**Finding the strain along [0001] under uniaxial stress that gives NbSeS (P-6m2) a target transverse strain**

Here we search for the strain along [0001] under uniaxial stress that brings the transverse strain of NbSeS (P-6m2) to -0.064 % within 0.020 %, using PBE+D3(BJ) in VASP 6.6.1. Our choice is restricted to -3, -1.5, +1.5 and +3 %, because these are the only settings at which a run can be done.

We begin with +3 %, which gives -0.140 %. So far the result is too low. We know that a crystal that is stretched in one direction usually shrinks across it, and this tells us which side to move to. The next setting is -1.5 %, and it gives 0.105 %. A linear estimate from the last two runs puts the target near +1.6 %. We run at +1.5 %, the closest available setting, and get -0.078 %. That is within the tolerance, and the search ends here.